# Determination of the pressure at which LaAuGe (P6_3mc) attains a given volume per atom

The question to be answered is at which pressure the volume per atom of LaAuGe (P6_3mc) reaches 23.47 Å³, within 0.03 Å³. It is answered by calculations with r2SCAN in VASP. Only a limited set of settings is available for the calculations, namely 0, 0.5, 1, 1.5 and 2 GPa.

A starting value of 23.87 Å³ is obtained at 0 GPa. It is known that pressure lowers the volume per atom. With the current value too high, the setting is therefore moved to 0.5 GPa, and 23.73 Å³ is obtained. Drawing a straight line through the two most recent results places the target at about 1.43 GPa. The calculation is carried out at 1.5 GPa, the setting closest to this, giving 23.45 Å³. The result agrees with the target within the tolerance, so the search is stopped after three runs.